For HfTiN2 (P4/mmm), I need the biaxial strain in the (001) plane that brings the density to 10.04 g/cm³, within 0.03 g/cm³. The runs use PET-OMat-S in UPET. My choice is limited to -1.5, 0, +1.5 and +3 %.

Starting point 0 %. Result: 9.80 g/cm³. So far the result is too low. I know that stretching a crystal usually lowers its density. That points to −1.5 %, and there I got 10.02 g/cm³. This is close enough to 10.04 g/cm³. The search ends after two runs.